A value of the strain along [100] under uniaxial stress is looked for at which the transverse strain of SiO2 (rutile) lies within 0.030 % of 0.275 %. The calculations are done in UPET with PET-OMAD-S. For this question, the settings at which runs can be carried out are -1, -0.5, +0.5 and +1 %, and no others.

At +0.5 %, the first run gives −0.131 %.

So far the result is too low. It is known that a crystal that is stretched in one direction usually shrinks across it. Accordingly, −0.5 % is tried next, and 0.145 % is obtained.

From the last two runs, a straight line gives about −0.97 % for the target. The closest available setting, −1 %, is chosen, and 0.277 % is found.

The required accuracy has been reached, and the search is finished with three runs.